The task is to find which of 13 crystals of space group P-3m1 that contain oxygen comes to a volume per atom of 25.579 Å³, allowing 0.600 Å³. The candidates are calculated with PBE in the unnamed code, one at a time.

The mean atomic mass of each candidate is already known and is listed in the table below.

| candidate | mean atomic mass (u) |
|---|---|
| Mg2O5 | 18.37 |
| SrAl2O2 | 34.72 |
| CaLi2O2 | 17.19 |
| Mg5O | 22.92 |
| CdSnO2 | 65.78 |
| Sr2AlO | 54.56 |
| CaYb2O3 | 72.36 |
| Mg2CdO3 | 34.84 |
| AlO | 21.49 |
| Ge2Sb2O | 80.96 |
| SnBi5O2 | 149.45 |
| Cd2HgO3 | 78.90 |
| Cd4SnO2 | 85.76 |

The choice of candidates was guided by a trend seen in earlier results for crystals of space group P-3m1 that contain oxygen: those with a higher mean atomic mass mostly have a larger volume per atom.

Starting with Mg5O, the volume per atom comes out as 18.255 Å³.

This is too low, so the next candidate has a higher mean atomic mass: CdSnO2, with 65.78 u. It gives 15.345 Å³.

Against the rule of thumb, CdSnO2 gives a value further from the target. So the mean atomic mass is only a rough guide, and more candidates are tried. Since the result is below the target, a crystal with a higher mean atomic mass is chosen next. This is SnBi5O2, whose mean atomic mass is 149.45 u, and it gives 25.627 Å³.

Since this lies within the tolerance, this crystal is the one being searched for.